**Which biaxial strain in the (010) plane gives YSc3AlN5 (Imm2) the wanted density**

To find the biaxial strain in the (010) plane at which the density of YSc3AlN5 (Imm2) is 4.441 g/cm³, within 0.010 g/cm³, I ran a series of calculations with MACE-MPA-0 in MACE. Bear in mind that the calculations can be set up at -1.2, 0, +1.2 and +2.4 % and at no other settings.

To begin with I tried 0 %, which gave 4.581 g/cm³. Since the value was too high and stretching a crystal usually lowers its density, the sensible next step was +2.4 %. It gave 4.438 g/cm³. Since this lies within the tolerance, the search was complete after two runs. Interpolating between the runs, exactly 4.441 g/cm³ would be reached at about +2.35 %.